We want to find, among 8 crystals of space group P-42m that contain nitrogen, one with a mean nearest-neighbour distance of 2.040 Å, give or take 0.010 Å. I calculate the mean nearest-neighbour distance with SevenNet-l3i5+D3(BJ) in SevenNet for one candidate after the other. Below, each candidate is listed with its mean atomic mass, which was known beforehand.

| candidate | mean atomic mass (u) |
|---|---|
| ScAlB2N4 | 19 |
| GaInB2N4 | 33 |
| Al2GaInN4 | 37 |
| Sc2GaInN4 | 41 |
| ScAlGa2N4 | 33 |
| Y2GaInN4 | 52 |
| Y2ScAlN4 | 38 |
| ScAl2GaN4 | 28 |

In earlier results for crystals of space group P-42m that contain nitrogen, the ones with a higher mean atomic mass were mostly also the ones with a larger mean nearest-neighbour distance, and that guided the order of the search.

The first candidate was GaInB2N4, with a mean nearest-neighbour distance of 1.743 Å. Too low, so the search moved to a higher mean atomic mass. The next candidate, Sc2GaInN4 with 41 u, gave 2.037 Å. That matches the target of 2.040 Å within the tolerance, so this is the crystal I was looking for. It took two runs to find it.